I wanted to know at which biaxial strain in the (001) plane the strain normal to the plane of GaInCu2Se4 (I-4) would come to −1.179 %, within 0.200 %. This was worked out with PBE calculations in GPAW. For this question, the available settings were -2, -1, +1 and +2 %, and each run used one of these values.

The first run, at −1 %, gave 1.266 %. At this point the value was too high. From physics, a crystal that is stretched in a plane usually gets thinner across it. Following this, +2 % was run next and gave −2.407 %. From a straight line through the two most recent runs, the target lay at about +1.0 %. The next run was made at +1 %, the nearest available setting, and gave −1.180 %. As this was close enough to −1.179 %, the search was finished.